Share of Ge replaced by Si as a route to a target mean nearest-neighbour distance in Li2La2Ge3 (Cmcm)

Calculations with PET-MAD-S 1.6 in UPET serve to find the share of Ge replaced by Si that brings the mean nearest-neighbour distance of Li2La2Ge3 (Cmcm) to 2.740 Å, to within 0.002 Å. Calculations are available only at 0, 16.7, 66.7, 83.3 and 100 %, so the answer must be chosen from these settings.

Starting at 100 % gives 2.710 Å.

A value below the target at the extreme first setting leaves only the settings on one side. Of these, 66.7 % comes next and yields 2.726 Å.

From a linear estimate based on the last two runs, the target should lie near 38 %. The run at 16.7 %, the nearest available setting, gives 2.741 Å.

This meets the target of 2.740 Å within the tolerance, and no further runs are needed.